We look for the strain along [100] under uniaxial stress at which W2TeS3 (Pmc2_1) has a density of 8.68 g/cm³, within 0.01 g/cm³. The runs use PBE+D3(BJ) in GPAW 26.7.0. We can only run the calculations at -3.6, -2.4, -1.2 and 0 %.

We start at 0 %. The result is 8.54 g/cm³.

So far the result is too low. We know that stretching a crystal usually lowers its density. This points to -2.4 %, which gives 8.68 g/cm³. The result meets the tolerance. We stop here.